### Finding the pressure that gives SiO2 (I4/mmm) a chosen lattice parameter a

Let me now determine at which pressure the lattice parameter a of SiO2 (I4/mmm) equals 8.7047 Å to within 0.0200 Å. I calculate it with rigid-ion Morse, running LAMMPS 22 Jul 2025. For this question I work with the settings 0, 3, 6, 9 and 12 GPa only, because those are the ones at which a run can be done.

My first calculation is at 0 GPa. It gives 8.9747 Å. The value so far is too high. Since pressure usually shortens the lattice parameters, I move to 6 GPa, which gives 8.7966 Å.

A straight line through the last two runs reaches the target at about 9.1 GPa. The nearest setting available is 9 GPa, which gives 8.7126 Å. This is close enough to the target of 8.7047 Å, and the search ends after three runs.